The question is which strain along [1-100] under uniaxial stress gives Ga3InSe3S (P3m1) a volume per atom of 25.225 Å³, within 0.030 Å³. It is answered by calculations with r2SCAN+rVV10, carried out in the unnamed code. Calculations are available only at the following settings: 0, +1.5, +3 and +4.5 %.

The first setting tried is 0 %, and the value there is 24.873 Å³. Because stretching a crystal usually gives it more volume, a value that is too low points the search towards +3 %, where the result is 25.231 Å³. The result agrees with the target of 25.225 Å³ within the tolerance, so the search stops here. Interpolated between the runs, the setting for exactly 25.225 Å³ is about +2.95 %.